The search covers 11 films that contain arsenic. For each candidate, Quantum ESPRESSO 7.5 calculates the electron affinity with PBEsol. The target is 4.85 eV, with a tolerance of 0.04 eV. Earlier calculations provide the starting data. The table lists the band gap for each candidate.

```
candidate	crystal structure	film	band gap (eV)
Al4InAs3P2(11-20)	R3m	8.0 Å	1.125
Al2GaIn3As3P3(010)	Cm	12.3 Å	1.068
In3As2N(11-20)	P3m1	4.0 Å	1.447
Ga4SbAsN2(11-20)	–	7 Å, Sb at the surface	0.549
Cd2AsBr(11-20)	P3m1	6.2 Å	0.367
InAs(110)	–	11 Å, As at the surface	0.623
Ga5Sb3AsN(100)	–	8 Å, N at the surface	0.735
Ga3AsP2(11-20)	P3m1	7.8 Å	1.040
Al3In2As5(11-20)	R3m	4.1 Å	1.714
CuAsS(010)	Pnma	5.6 Å	0.871
Al3In2SbAs4(11-20)	R3m	6.3 Å	0.313
```

Among films that contain arsenic, a larger band gap mostly goes with a smaller electron affinity. The search uses this to choose the next candidate.

The first calculation is for InAs(110). The electron affinity is 4.24 eV. The value is too low. Al3In2SbAs4(11-20) is calculated next, because its band gap of 0.313 eV is smaller. The result is 4.83 eV. Its result matches the target of 4.85 eV within the tolerance. This crystal is the one sought.